Calculations with optB88-vdW in SIESTA are used to search 12 crystals that contain nitrogen for a minimum optical phonon frequency of 170.94 cm⁻¹, within 20.00 cm⁻¹. One candidate is calculated at a time.

For each candidate, the mean nearest-neighbour distance is already known from previous calculations and is listed below.

```
candidate  structure  mean nearest-neighbour distance (Å)
BN          wurtzite                                1.573
GaAlN2          P3m1                                1.928
ZrN        NiAs type                                2.306
GaN         wurtzite                                1.974
YGaN2           R-3m                                2.285
HfIN            R-3m                                2.459
BN              Fmm2                                1.461
HfNCl           R-3m                                2.332
YScAlN3         P3m1                                2.234
ScInN2        P4/mmm                                2.307
InBN2            R3m                                1.725
ZrTiCN        P4/mmm                                2.242
```

For crystals that contain nitrogen, earlier results indicate that the minimum optical phonon frequency is mostly lower where the mean nearest-neighbour distance is larger. This trend is used to select the next candidate. For GaN, the first candidate, the calculated minimum optical phonon frequency is 131.48 cm⁻¹. Since the result falls short of the target, the next candidate should have a smaller mean nearest-neighbour distance. This is GaAlN2 (1.928 Å), which gives 184.50 cm⁻¹. This is the crystal in question, and no further candidates are examined.